Target: a band gap of 3.58 eV, tolerance 0.20 eV, among 8 crystals of space group R3c. The calculations use LDA in ABINIT and treat one candidate at a time. These calculations use structures relaxed earlier with PBEsol. Already known for each candidate is the mean atomic mass, listed here:

| candidate | mean atomic mass (u) |
|---|---|
| LiTaSe3 | 84.96 |
| ScBiO3 | 60.39 |
| ScAlO3 | 23.99 |
| ScGaO3 | 32.54 |
| LiTaS3 | 56.81 |
| NaNbO3 | 32.78 |
| YScO3 | 36.37 |
| ScInO3 | 41.55 |

In crystals of space group R3c, a higher mean atomic mass usually comes with a smaller band gap, according to earlier results. The search relies on this.

1. We start with ScAlO3. Its band gap comes out as 4.68 eV.
2. That is too high, so the next candidate has a higher mean atomic mass: YScO3, at 36.37 u. It gives 4.52 eV.
3. The value is too high. Next comes ScInO3, with a higher mean atomic mass of 41.55 u, and it gives 2.80 eV.

The search ends without a match. The results so far and the search rule place the wanted crystal at a mean atomic mass between 36.37 u and 41.55 u, but no untried candidate falls in that range. The closest result is that of ScInO3, at 2.80 eV.